Search among 11 crystals of space group Cmmm that contain sulfur for a shear modulus of 29 GPa within 1 GPa, calculating one candidate at a time with PET-OMAD-S in UPET. The table gives the formation energy of each candidate, taken from earlier calculations.

```
candidate,formation energy (eV/atom)
Cd4TeSeS2,-0.40
Mg2SnPbS4,-0.87
Mg4TeSeS2,-1.19
Mg2Cd2SeS3,-0.95
TiMoS4,-0.89
Ge3SnS4,-0.31
NaBiS2,-0.77
Cd2SnPbS4,-0.49
Sn4TeSeS2,-0.37
HfWS4,-0.91
Pb3SeS2,-0.54
```

For crystals of space group Cmmm that contain sulfur, earlier results link a higher formation energy mostly to a lower shear modulus, which guides the next choice.

First candidate: HfWS4, shear modulus 34 GPa.

To bring the result down, NaBiS2 was tried, having a higher formation energy of -0.77 eV/atom. It gives 26 GPa.

The last two results, joined by a straight line, reach the target at a formation energy of approximately -0.82 eV/atom. The next candidate is therefore Mg2SnPbS4 (-0.87 eV/atom), giving 28 GPa.

This crystal meets the target of 29 GPa within tolerance. Search ends.